Calculations with PET-OMat-S in UPET 0.3.1 tell us at which strain along [001] under uniaxial stress the uniaxial stress of Ti3Al2Ni3 (Pm) equals -3.28 GPa within 0.30 GPa. Only the settings -2, -1, +1 and +2 % are available for a run, and the search stays within them.

A first run at -1 % returns -1.59 GPa.

The current result is too high. Since more stretching needs more tensile stress, the next run moves to -2 %, which gives -3.44 GPa.

This meets the target of -3.28 GPa within the tolerance, after two runs in total.

An interpolation between the runs places exactly -3.28 GPa at about -1.91 %.